**Which share of Ni replaced by Pt gives Ni4W (I4/m) the wanted transverse speed of sound**

This entry searches for the share of Ni replaced by Pt at which Ni4W (I4/m) has a transverse speed of sound of 2.43 km/s, within 0.01 km/s. All runs use PBEsol in the unnamed code. Runs are available only at 25, 50, 75 and 100 %.

First run: 75 %, giving 2.47 km/s. The value is above the target. With one run the direction is not known, so the second run is at 50 %. Result: 2.57 km/s.

The last step went the wrong way. The next run is at 100 %, on the other side. It gives 2.43 km/s. This meets the target of 2.43 km/s. No further runs.

For reference, the table repeats all runs in the order they were carried out.

```
share replaced (%)  transverse speed of sound (km/s)
75                                              2.47
50                                              2.57
100                                             2.43
```